Problem: determine the pressure that gives AlInAs2 (P-3m1) a lattice parameter c of 14.8124 Å ± 0.0200 Å. Method: rVV10, as run in Quantum ESPRESSO 7.5. The setting can take only the values 0, 1, 2 and 3 GPa, and each run uses one of these.

The first run, at 0 GPa, gives 14.9895 Å. Result so far: too high. Physical basis for the next step: pressure usually shortens the lattice parameters. Next setting: 1 GPa, giving 14.8231 Å. The target is reached within the tolerance after two runs, and the search ends here.